## Tuning the mean nearest-neighbour distance of Ag2PdO2 (Immm) by biaxial strain in the (010) plane

Target: a mean nearest-neighbour distance of 2.1332 Å for Ag2PdO2 (Immm), to within 0.0007 Å. Variable: biaxial strain in the (010) plane. Calculations: r2SCAN, VASP 6.6.1. Calculations are available only at -2, -1, 0, +1 and +2 %.

An initial calculation at 0 % gives 2.1398 Å.

The result lies above the target. To find out which way the value moves, a run at -2 % is made, giving 2.1477 Å.

A straight line through the last two results puts the target near +1.7 %. At +2 %, the nearest setting available, the value is 2.1332 Å.

This is within the tolerance of the target, and the search ends.